The biaxial strain in the (10-10) plane required for a chosen mean nearest-neighbour distance in Ta4Ru2C3N3 (P-62m)

In this exercise, the biaxial strain in the (10-10) plane is varied until the mean nearest-neighbour distance of Ta4Ru2C3N3 (P-62m) equals 2.148 Å within 0.003 Å. The values are calculated with PBE using CP2K 2026.2. The admissible settings for a run are -3, -1.5, 0, +1.5 and +3 %. No other values can be treated.

The calculation at 0 %, our starting point, gives 2.198 Å.

As the value found so far is too high and stretching a crystal usually moves its atoms apart, the search continues with -3 %. The result at this setting is 2.148 Å. This agrees with the target within the tolerance, and the search concludes.